Here the target is a mean nearest-neighbour distance of 2.9228 Å for Rb4Au7Sn2 (R-3m), within 0.0008 Å, and the quantity we vary is the strain along [0001] under uniaxial stress. Calculations are done with PBEsol in VASP. Keep in mind that calculations are available only at -0.75, 0, +0.75 and +1.5 %, so the answer has to be one of these settings.

The calculation at 0 % comes out at 2.9175 Å.

So far the result is too low. Recall that stretching a crystal usually moves its atoms apart. Following that, we try +0.75 % next and obtain 2.9226 Å.

The result lies within the tolerance, and we are done.